# Finding a crystal with a set formation energy among crystals that contain niobium

The aim is to find, among 15 crystals that contain niobium, a crystal with a formation energy of −0.864 eV/atom, to within 0.050 eV/atom. Each candidate is calculated in turn with PET-OMAD-S in UPET 0.3.1.

Known volumes per atom from earlier calculations, one per candidate:

| candidate | volume per atom (Å³) |
|---|---|
| TaNb (P4/mmm) | 17.60 |
| Nb2CN (R-3m) | 10.83 |
| ScTaNb2Re2 (Imm2) | 17.58 |
| LuNbSi2 (Pmc2_1) | 16.83 |
| NbMoB4 (P6/mmm) | 8.84 |
| Nb4C3 (R-3m) | 12.30 |
| Ti5Nb (Cm) | 16.82 |
| ZrNb2 (Fmmm) | 18.87 |
| Nb3Sb (Pm-3n) | 17.98 |
| Nb3C2N (P6_322) | 10.75 |
| Ta3NbC4 (Pmmm) | 10.96 |
| Nb3V3CN5 (Cm) | 9.51 |
| Hf2NbN3 (Cmmm) | 11.12 |
| Nb2V2CN3 (P4mm) | 9.72 |
| Hf4TiTaNb2Si8 (Cmmm) | 16.20 |

For crystals that contain niobium, earlier results show volume per atom and formation energy mostly rising together: a larger volume per atom usually means a higher formation energy. I pick candidates accordingly.

1. My first run is for ZrNb2. The formation energy is 0.062 eV/atom.
2. That is too high, so I turn to a crystal with a smaller volume per atom: Nb4C3, at 12.30 Å³. It gives −0.594 eV/atom.
3. Drawing a straight line through the last two points, I expect the target at a volume per atom of roughly 9.60 Å³. I pick Nb3V3CN5 (9.51 Å³) and get −1.141 eV/atom.
4. Fitting a straight line to the last two results gives a volume per atom of about 10.92 Å³. The nearest candidate left is Ta3NbC4, at 10.96 Å³, which gives −0.676 eV/atom.
5. The linear estimate from the last two runs is a volume per atom near 10.37 Å³. The closest remaining candidate is Nb3C2N, at 10.75 Å³. It gives −0.851 eV/atom.

The result is close enough to −0.864 eV/atom. I take this crystal as the answer.